# Si4GeC (Imm2): finding the strain along [010] under uniaxial stress that gives the wanted volume per atom

Question: at which strain along [010] under uniaxial stress does the volume per atom of Si4GeC (Imm2) reach 17.082 Å³, within 0.010 Å³? Calculations with r2SCAN in VASP are used to find out. We can set up runs at 0, +0.8, +1.6 and +2.4 % and at no other setting.

Run 1, at +2.4 %, yields 17.165 Å³.

Stretching a crystal usually gives it more volume. With the value too high, that points to +0.8 % as the next setting. Result: 17.012 Å³.

A straight line through the last two runs reaches the target at about +1.53 %. The nearest available setting is +1.6 %, which gives 17.089 Å³.

Close enough to 17.082 Å³. Stopped after three runs.